A target electron affinity among films with (11-20) faces

Among 11 films with (11-20) faces, we look for one with an electron affinity of 3.415 eV ± 0.050 eV. Candidates are calculated one by one with PBEsol in GPAW 26.7.0.

Known band gaps of the candidates, from earlier calculations:

```json
[
  {"candidate": "MgCdSe2(11-20)", "crystal structure": "P3m1", "film": "8.5 Å", "band gap (eV)": 2.024},
  {"candidate": "AlP(11-20)", "crystal structure": "wurtzite", "film": "7.7 Å", "band gap (eV)": 1.797},
  {"candidate": "SnPbTeS(11-20)", "crystal structure": "R3m", "film": "4.3 Å", "band gap (eV)": 1.180},
  {"candidate": "Zn2SeS(11-20)", "crystal structure": "P3m1", "film": "3.9 Å", "band gap (eV)": 2.952},
  {"candidate": "AlInAs2(11-20)", "crystal structure": "P3m1", "film": "4.1 Å", "band gap (eV)": 1.856},
  {"candidate": "SiGe3(11-20)", "crystal structure": "P3m1", "film": "5.9 Å, H-capped", "band gap (eV)": 1.935},
  {"candidate": "Li2BrCl(11-20)", "crystal structure": "P3m1", "film": "8.0 Å", "band gap (eV)": 5.263},
  {"candidate": "AlInO3(11-20)", "crystal structure": "R3c", "film": "10.3 Å", "band gap (eV)": 1.849},
  {"candidate": "Al2BiAs(11-20)", "crystal structure": "P3m1", "film": "8.5 Å", "band gap (eV)": 0.980},
  {"candidate": "GaInSbAs(11-20)", "crystal structure": "R3m", "film": "10.8 Å", "band gap (eV)": 0.555},
  {"candidate": "Al3SbAs2(11-20)", "crystal structure": "P3m1", "film": "8.3 Å", "band gap (eV)": 0.823}
]
```

For films with (11-20) faces, a larger band gap has mostly gone with a smaller electron affinity in earlier results, and the choice follows this.

1. First candidate: Li2BrCl(11-20), with 1.967 eV.
2. The value falls short of the target, so the choice moves to a smaller band gap. Zn2SeS(11-20) (2.952 eV) gives 3.201 eV.
3. A linear estimate puts the target at a band gap of about 2.551 eV. MgCdSe2(11-20), at 2.024 eV, is the nearest remaining candidate and gives 4.012 eV.

All three runs are done, and none gives the wanted crystal. By the search rule and the results, its band gap should be between 2.024 eV and 2.952 eV, but no untried candidate falls there. The closest result was 3.201 eV, for Zn2SeS(11-20).